## The maximum atomic spin moment across crystals of space group Pm-3m and the crystal closest to a target

We are looking among 11 crystals of space group Pm-3m for one with a maximum atomic spin moment of 2.57 μB, give or take 0.07 μB. Each candidate is calculated separately with PW91 in FLEUR MaX-R8.1. Structure relaxation was done first, with PBEsol, and the values here build on those structures.

We already have the density of states near the Fermi level for all candidates from earlier calculations. Here they are.

```
candidate  DOS within 0.2 eV of the Fermi level (states/eV per atom)
Mn3GaC                                                         0.706
Fe4N                                                           1.242
CdCo3O4                                                        1.555
Cr3GaP                                                         0.828
ZnFe3C                                                         0.686
Co4N                                                           1.312
ZnCo3C                                                         1.028
Mn3GaN                                                         0.655
Mn3ZnN                                                         0.763
CdNi3O4                                                        0.380
Mn3ZnC                                                         0.986
```

Among crystals of space group Pm-3m, a higher density of states near the Fermi level has mostly gone with a larger maximum atomic spin moment in earlier results. That guides which candidate we try.

First up is Mn3ZnN, which gives 1.22 μB.

Too low, which points to a higher density of states near the Fermi level. Co4N, at 1.312 states/eV per atom, gives 1.89 μB.

Since that is too low, we choose CdCo3O4, with a higher density of states near the Fermi level of 1.555 states/eV per atom, and obtain 2.55 μB.

That is close enough to 2.57 μB. This crystal is the answer, and the search took three runs.